This section searches 10 films with (11-20) faces for a surface energy of 0.477 J/m², with a tolerance of 0.060 J/m². We compute the surface energy of one candidate after another with PBEsol in Quantum ESPRESSO 7.5.

The following table gives, for every candidate, the mean nearest-neighbour distance known from earlier calculations.

```
candidate         crystal structure    film  mean nearest-neighbour distance (Å)
MgReN2(11-20)              P6_3/mmc   5.8 Å                               2.0104
Cs3BrCl2(11-20)               P-3m1   9.9 Å                               3.3471
MgTiBi2O6(11-20)                R-3  11.3 Å                               2.0120
In4AsP2N(11-20)                 R3m   8.1 Å                               2.3809
V2SiS2N2(11-20)               P-6m2   7.5 Å                               1.9609
Ni2Ge(11-20)               P6_3/mmc   4.0 Å                               2.4169
KTiSe2(11-20)                   R3m   3.7 Å                               2.6989
CdS(11-20)                 wurtzite   6.2 Å                               2.4700
In3As2P(11-20)                 P3m1   6.4 Å                               2.5811
ZrHfCN(11-20)                   R3m   6.5 Å                               2.1334
```

The choice of the next candidate follows a trend seen in earlier results for films with (11-20) faces: a larger mean nearest-neighbour distance mostly comes with a lower surface energy.

For V2SiS2N2(11-20), our first candidate, the calculation yields 1.761 J/m².

We are above the target and move to CdS(11-20), whose mean nearest-neighbour distance of 2.4700 Å is larger. This gives 0.423 J/m².

The crystal therefore satisfies the condition, and the search stops here.